The question here is which of the 13 crystals that contain cadmium comes to a bulk modulus of 100 GPa, to within 1 GPa. Calculations are done one candidate at a time, with PET-OMAD-S in UPET 0.3.1.

Values of volume per atom from earlier calculations are listed for every candidate below.

```
candidate    structure  volume per atom (Å³)
Cs2CdPbBr6      P4/mmm                 36.84
Cd3SnTe4          Imma                 27.79
Cd6Se5S           P31m                 27.56
TiZnCdSe4          I-4                 25.29
Cd2SiGeAs4         I-4                 24.37
BeCd3TeSe3        P3m1                 26.60
Cd7HgTe2Se6       Amm2                 29.65
Zn2CdTe3          P3m1                 30.02
CdSnPbSe3         P3m1                 25.60
CdSnSb2          I-42d                 34.24
MgCd3Te2Se2         Pm                 30.78
Mg2Cd4Se5S        P3m1                 26.90
Cd3Pd2           P-3m1                 19.18
```

Earlier work on crystals that contain cadmium suggests that their volumes per atom and bulk moduli mostly move in opposite directions, a larger volume per atom going with a lower bulk modulus. That guided the selection here.

The search begins with Cd2SiGeAs4, whose bulk modulus comes out at 61 GPa. As the result falls short of the target, the next candidate has a smaller volume per atom. Cd3Pd2 (19.18 Å³) yields 100 GPa. That matches 100 GPa closely enough, so the search stops after two runs.